Calculations with HSE06@PBE (GPAW) were used to establish which biaxial strain in the (0001) plane brings the minimum direct gap of CaLiAlF6 (P-31c) to 10.28 eV, with a tolerance of 0.01 eV. Prior to computing the properties, each structure was relaxed with PBEsol. At -1.5, -0.75, 0, +0.75 and +1.5 %, and at no other setting, runs could be performed.

The first run, at +0.75 %, gives 10.16 eV. This is below the target, and since a single run does not show which direction to take, a second run follows at +1.5 %, giving 10.11 eV. The linear estimate based on the last two runs is about -1.05 %. Running at the nearest available setting, -0.75 %, yields 10.26 eV. Moving in the same direction but further, to -1.5 %, yields 10.29 eV. With this value inside the tolerance, the search is complete.